### Finding the pressure that gives Sr2Tl2PN (Pmmm) a target lattice parameter b

At what pressure does the lattice parameter b of Sr2Tl2PN (Pmmm) reach 5.05 Å, within 0.01 Å? We answer this with PBE calculations in SIESTA. We can carry out calculations at 0, 0.5, 1 and 2 GPa, and at no other settings.

The run at 0 GPa comes out at 5.09 Å. So far the result is too high, and pressure usually shortens the lattice parameters. That points to 1 GPa, which gives 5.05 Å. That falls within the tolerance, which ends the search after two runs.